Mean nearest-neighbour distance among crystals of four elements

The aim is to identify, among 11 crystals of four elements, a crystal with a mean nearest-neighbour distance within 0.040 Å of 2.675 Å. The mean nearest-neighbour distance is obtained with PBEsol in the unnamed code for a single candidate at a time. The candidates, together with their known mean atomic mass, are as follows:

\begin{tabular}{lrr}
\hline
candidate & structure & mean atomic mass (u) \\
\hline
NbPb2BiO6 & Amm2 & 81.23 \\
Al2GaInP4 & P-4m2 & 45.30 \\
Ba2GaSbO6 & P4/mmm & 56.21 \\
AlInSbP & R3m & 73.63 \\
AlGa3P2N2 & Cm & 40.76 \\
TaNb3Ga4O16 & I-42m & 41.44 \\
CoCuAg4Sn2 & Pm & 98.92 \\
La2TiInO6 & P4/mmm & 53.65 \\
CsPH2O4 & P2\_1/m & 28.74 \\
CaBiCN & R3m & 68.77 \\
Sn2Pb2Te3Se & Pmmm & 139.20 \\
\hline
\end{tabular}

Among crystals of four elements, a higher mean atomic mass has generally gone together with a larger mean nearest-neighbour distance in earlier results, and the search makes use of this. Starting with CsPH2O4, one obtains a mean nearest-neighbour distance of 1.472 Å. Being too low, this result points to a crystal with a higher mean atomic mass. The choice falls on CoCuAg4Sn2 (98.92 u), which yields 2.666 Å. The search thus ends with this crystal, whose value matches the target of 2.675 Å within the tolerance.